**Finding a target work function among films that contain germanium**

My aim was to find a crystal among 14 films that contain germanium with a work function of 4.45 eV, allowing a deviation of 0.04 eV. Each candidate was calculated separately with PBE in VASP.

The following table shows the mean nearest-neighbour distance of the candidates, as known from earlier calculations.

```
candidate,crystal structure,film,mean nearest-neighbour distance (Å)
CoPtSiGe(100),P2_1,14.4 Å,2.3737
ScAuGe(100),P4/nmm,7.1 Å,2.7224
NiPdSiGe(010),–,"12 Å, Ge at the surface",2.3845
GePb2C(10-10),P6_3mc,10.7 Å,2.4346
MoSiGe(110),I4mm,7.0 Å,2.5803
WSiGe(001),Cmcm,9.3 Å,2.5589
Ni2SiGe(100),P2_1,14.0 Å,2.3601
Mn2SiGe(100),P2_1,13.9 Å,2.3584
Ni2Ge(10-10),P6_3/mmc,3.5 Å,2.3642
NiPd2IrGe2(001),P-4m2,19.3 Å,2.4847
Si2GeC(11-20),R3m,5.1 Å,2.0010
PtGe2(100),–,"12 Å, Ge at the surface",2.4834
Ni3Si2Ge(001),–,"8 Å, Ge at the surface",2.2974
HfVGe(001),–,"7 Å, Ge at the surface",2.6474
```

For films that contain germanium, earlier results suggest that the work function is mostly smaller when the mean nearest-neighbour distance is larger. I used this rule to pick candidates.

I started with NiPd2IrGe2(001), which gave 4.67 eV.

Because the result was too high, I looked for a larger mean nearest-neighbour distance and chose MoSiGe(110) at 2.5803 Å. I got 4.21 eV.

Using the last two results for a linear estimate, I expected the target at a mean nearest-neighbour distance of about 2.5304 Å. Among the remaining crystals, WSiGe(001) with 2.5589 Å was the nearest, and its result was 4.40 eV.

In the end, the search gave no crystal in the range I needed. My results and the search rule placed the wanted mean nearest-neighbour distance between 2.4847 Å and 2.5589 Å, and none of the candidates still open to me has a value there. The nearest result I obtained belongs to WSiGe(001), with 4.40 eV.